## Searching among films with (11-20) faces that contain sulfur for a prescribed ionisation energy

We search 10 films with (11-20) faces that contain sulfur for one with an ionisation energy of 6.31 eV to within 0.06 eV, computing each candidate in turn with HSE06 in VASP 6.6.1. Prior relaxation of the structures used PBEsol. The table lists the band gap for every candidate, taken from previous calculations.

| candidate | crystal structure | film | band gap (eV) |
|---|---|---|---|
| Zn2TeS(11-20) | P3m1 | 4.0 Å | 3.912 |
| Ge2SnS3(11-20) | P3m1 | 5.8 Å | 0.804 |
| ScInTeS(11-20) | – | 7 Å, Te at the surface | 1.397 |
| MgZn2S3(11-20) | P3m1 | 3.9 Å | 4.056 |
| Mg3Te2S(11-20) | P-3m1 | 4.0 Å | 2.446 |
| Cd3TeSeS(11-20) | P3m1 | 8.7 Å | 2.279 |
| MgHg2SeS2(11-20) | P3m1 | 6.3 Å | 2.269 |
| Sn2TeS(11-20) | R-3m | 4.3 Å | 1.626 |
| AgBiS2(11-20) | R-3m | 4.1 Å | 3.022 |
| Pb2SeS(11-20) | R-3m | 4.3 Å | 2.278 |

The choice of the next candidate follows a trend seen in earlier results for films with (11-20) faces that contain sulfur: a larger band gap mostly accompanies a higher ionisation energy.

1. We start with Sn2TeS(11-20), which gives 5.13 eV.
2. Too low: the next candidate needs a larger band gap. AgBiS2(11-20), at 3.022 eV, yields 5.85 eV.
3. The last two results, joined by a straight line, point to a band gap of roughly 3.914 eV. Zn2TeS(11-20), with 3.912 eV, is nearest among those left and returns 6.46 eV.

No remaining candidate has a band gap in the expected range of 3.022 eV to 3.912 eV, a range that follows from the results and the search rule together. The search therefore stops after three runs. The closest result is 6.46 eV, for Zn2TeS(11-20).